The aim of this numerical experiment is to find, among 12 crystals of space group P3m1 that contain sulfur, one whose elastic constant C11 is 89.3 GPa within 2.0 GPa. The elastic constant C11 is calculated with PET-MAD-S 1.6+D3(BJ) in UPET 0.3.1, one candidate at a time. Values of the volume per atom from earlier calculations are available for all candidates and are listed below.

| candidate | volume per atom (Å³) |
|---|---|
| GaIn3Se3S | 27.28 |
| Hg3SeS2 | 26.85 |
| Ga3InS4 | 22.50 |
| Sn2Se3S | 25.24 |
| ZrHfTi2S8 | 20.81 |
| ZrSn4Se2S8 | 23.47 |
| Al4TeSeS2 | 24.57 |
| Al2CS | 15.16 |
| Cd4Hg2TeS5 | 26.58 |
| Ga4Te2SeS | 26.47 |
| HfSeS | 23.63 |
| Al3Ga5S8 | 21.46 |

The choice of candidate follows a trend seen in earlier results for crystals of space group P3m1 that contain sulfur: where the volume per atom is larger, the elastic constant C11 is mostly lower.

The calculation for ZrSn4Se2S8, the first candidate, yields 126.6 GPa. Because the last result is too high, we move to Ga4Te2SeS, whose volume per atom of 26.47 Å³ is larger. The calculation yields 86.6 GPa. The result is below the target, so we continue with Sn2Se3S, a candidate with a smaller volume per atom (25.24 Å³), and obtain 111.3 GPa. With the target set at 89.3 GPa, the computed values and the rule behind the search indicate that the crystal sought should have a volume per atom somewhere between 25.24 Å³ and 26.47 Å³. None of the untried candidates lies in that range, so the search ends after three runs. The result that came nearest was 86.6 GPa, obtained for Ga4Te2SeS.